Finding the strain along [001] under uniaxial stress at which MgF2 (rutile) reaches a given band gap

Exercise: at which strain along [001] under uniaxial stress does the band gap of MgF2 (rutile) reach 9.252 eV, within 0.010 eV? We answer this with HSE06 calculations in VASP. Structural relaxation was carried out separately, with PBEsol, prior to these calculations. Consider only -2, -1, 0, +1 and +2 %, since runs at any other setting are not possible here.

Start with +1 %. The result is 9.282 eV. This is too high. One run does not show which direction lowers the value, so a second run is made at 0 %. It gives 9.332 eV. A linear estimate based on the last two runs gives about +1.6 %. At +2 %, the nearest available setting, the result is 9.232 eV. The settings +1 % and +2 % are neighbours, and the target 9.252 eV lies between their results, but neither result is within the tolerance. The closer of the two is +2 %, with 9.232 eV. Linear interpolation between the two results reaches the target at about +1.6 %.